A survey of crystals that contain hafnium for a prescribed formation energy

The search covers 12 crystals that contain hafnium, of which one with a formation energy of -1.96 eV/atom, to within 0.10 eV/atom, is required. Each candidate is calculated individually with r2SCAN in the unnamed plane-wave code.

The table below gives the mean atomic mass of every candidate, which is known in advance.

```
candidate   structure  mean atomic mass (u)
ZrHf2GeO8        Pmm2                    54
HfMnIrGe        F-43m                   125
ZrHfTiN3         C2/c                    60
Hf5NbB4          P4/m                   103
Mg4ZrHfO8        C2/m                    35
HfTiSiSnO8      I-4m2                    42
Sr2ZrHfO6       Fm-3m                    54
ZrHfSiGeO8        I-4                    42
HfTiO4         I4_1md                    48
HfSiO4       I4_1/amd                    45
Hf2NbCN2        P-3m1                    82
HfZn3AlGa2       C2/m                    77
```

Among crystals that contain hafnium, a higher mean atomic mass has in earlier results mostly gone together with a higher formation energy. The search draws on this tendency. The first candidate is HfTiO4, for which the formation energy comes out as -3.52 eV/atom. The result lies below the target. A candidate with a higher mean atomic mass is therefore selected, namely Hf2NbCN2, at 82 u, and its calculation yields -1.42 eV/atom. On a linear estimate, the target should be met at a mean atomic mass near 73 u. HfZn3AlGa2, with a mean atomic mass of 77 u, is the nearest of the remaining crystals and gives -0.18 eV/atom. With HfZn3AlGa2, the result moves away from the target, in contrast to what the rule of thumb suggests. Since the mean atomic mass is clearly not decisive by itself, the search is continued. To lower the result, the search moves to a lower mean atomic mass, selecting ZrHf2GeO8 (54 u). The value obtained is -3.10 eV/atom. A straight line through the last two results places the target at a mean atomic mass of about 63 u. Of the remaining candidates, ZrHfTiN3 comes closest, with 60 u, and gives -1.89 eV/atom. This identifies the crystal sought, and the search concludes after five runs.